# Biaxial strain in the (0001) plane as a control on the density of WS2 (P6_3/mmc)

We ask at which biaxial strain in the (0001) plane the density of WS2 (P6_3/mmc) reaches 7.74 g/cm³, within 0.02 g/cm³, and answer this with GFN1-xTB calculations in tblite. No settings other than 0, +1.2, +2.4 and +3.6 % were considered in the runs.

Starting at 0 %, the result is 8.04 g/cm³. The current value is too high, and the physics offers a clear guide here: stretching a crystal usually lowers its density. Following this, the search turns to +1.2 %, where the value is 7.88 g/cm³. Fitting a straight line to the last two results gives an estimate of about +2.3 %. The nearest available choice is +2.4 %, where the calculation returns 7.73 g/cm³. With the result now inside the tolerance, the search ends. It required three runs in all.